### Effective electron mass across crystals of four elements: looking for a match to the target

This entry follows a search among 13 crystals of four elements for an effective electron mass of 0.57 mₑ, to within 0.04 mₑ. Each candidate was calculated in turn with r2SCAN in the unnamed code. Previous calculations already provide the minimum direct gap for all candidates. They are collected in the table.

```
candidate,structure,minimum direct gap (eV)
SrTiAl2O6,I-42m,2.0
SnPb3Te2Se2,R3m,0.6
Y2ScGaN4,Cm,1.7
Ga4SbAsP2,Amm2,0.5
LiHf2BiO6,P4/mmm,3.0
Mg4ZrHfO8,C2/m,4.6
LiAuRe2O8,I-4,1.6
Hf2SnPbO6,Amm2,2.9
Ag5PS4Cl2,Amm2,2.1
Al3Ga3AsP5,P3m1,1.8
SrCaHf2O6,Amm2,4.8
ZrMoH2O6,R-3,2.2
Al2GaIn2N5,R3m,1.1
```

Within crystals of four elements, the minimum direct gap and the effective electron mass have mostly risen together in earlier results: a larger minimum direct gap, a larger effective electron mass. That helps decide where to look.

A first calculation for Hf2SnPbO6 yields an effective electron mass of 0.36 mₑ. The result lies below the target. We therefore moved to a larger minimum direct gap and tried LiHf2BiO6 (3.0 eV), which gives 0.47 mₑ. Below the target, so the search turns to a larger minimum direct gap. For Mg4ZrHfO8, with a minimum direct gap of 4.6 eV, the result is 1.20 mₑ. The search aimed at 0.57 mₑ and ends here without a hit. The results so far, together with the rule used to choose candidates, put the minimum direct gap of the wanted crystal between 3.0 eV and 4.6 eV. No untried candidate lies in that window. Of the crystals computed, LiHf2BiO6 came closest, with 0.47 mₑ.